Calculations with PBEsol in FLEUR are used to find the strain along [001] under uniaxial stress that brings the density of states near the Fermi level of Nb5Co4W (P4/mmm) to 1.149 states/eV per atom within 0.004 states/eV per atom. The crystal structures used here had previously been relaxed with r2SCAN. Only the following settings can be evaluated: -0.75, 0, +0.75 and +1.5 %.

A first calculation at 0 % yields 1.122 states/eV per atom.

This is below the target. As a single run does not show in which direction to move, a second run is made at +0.75 %. It gives 1.151 states/eV per atom.

This satisfies the tolerance, and the search is concluded.

An interpolation between the runs places the exact value of 1.149 states/eV per atom at approximately +0.698 %.